## Which biaxial strain in the (0001) plane gives ZnSiN2 (R3m) the wanted mean nearest-neighbour distance

Finding the biaxial strain in the (0001) plane at which the mean nearest-neighbour distance of ZnSiN2 (R3m) is 1.7542 Å, within 0.0020 Å, took several LDA calculations in SIESTA, which I describe below. Runs are possible only at -2.4, -1.2, 0, +1.2 and +2.4 %, so that is the set of settings to choose from.

The first run, at −1.2 %, gave 1.7620 Å.

The value so far was too high, and since stretching a crystal usually moves its atoms apart, the next setting had to lie on the side that corrects this. I chose −2.4 %, which gave 1.7544 Å. Since this lies within the tolerance, the search was complete after two runs.